# Screening of crystals that contain silicon for a given longitudinal speed of sound

The question is which of 13 crystals that contain silicon has a longitudinal speed of sound of 5.75 km/s, within 0.10 km/s. The longitudinal speed of sound is calculated for one candidate at a time with PET-OMat-S in UPET. For all candidates, the mean atomic mass is available beforehand, as listed below.

```
candidate	structure	mean atomic mass (u)
Si14GeSn	P-42m	36.5
ScSi3	Cu3Au type	32.3
NbCoSi2	Pmmm	52.0
Ir3Ru2Si10	I4/mmm	70.6
VMoSi2C4	P3m1	31.4
Y2Re4SiGeC2	Amm2	104.7
CoNiPtSi3	R3m	66.2
CoPdSiGe	Pm	66.5
ZrHfTi2Si4Ge4	P2	64.0
ScCdSi	P-6m2	61.8
SiGe4	R-3m	63.7
SiGe3C	R3m	51.6
Hf3SiN4	Pm-3m	77.4
```

Earlier results show a trend for crystals that contain silicon: those with a higher mean atomic mass mostly have a lower longitudinal speed of sound. Candidates are chosen with this in mind.

For CoNiPtSi3, the first candidate, the result is 4.65 km/s.

Because the result lies below the target, the choice falls on a crystal with a lower mean atomic mass, namely SiGe3C (51.6 u). The calculated value is 5.68 km/s.

This lies within the tolerance, and the crystal is accordingly the one being looked for.